YZn (CsCl type): product of resistivity and mean free path against pressure

Which pressure gives YZn (CsCl type) a product of resistivity and mean free path of 10.89 ×10⁻¹⁶ Ω m², to within 0.05 ×10⁻¹⁶ Ω m²? Calculations with PBE in GPAW are used to find out. Consider only 0, 2, 4 and 6 GPa, since runs at any other setting are not possible here.

A first calculation at 2 GPa gives 10.40 ×10⁻¹⁶ Ω m². The value is below the target, and a single point gives no direction. We therefore try 4 GPa, which gives 10.06 ×10⁻¹⁶ Ω m². From the last two runs, a linear estimate gives -0.9 GPa. The run at the nearest setting, 0 GPa, yields 10.92 ×10⁻¹⁶ Ω m². Since this agrees with the target 10.89 ×10⁻¹⁶ Ω m² within the tolerance, the search stops here.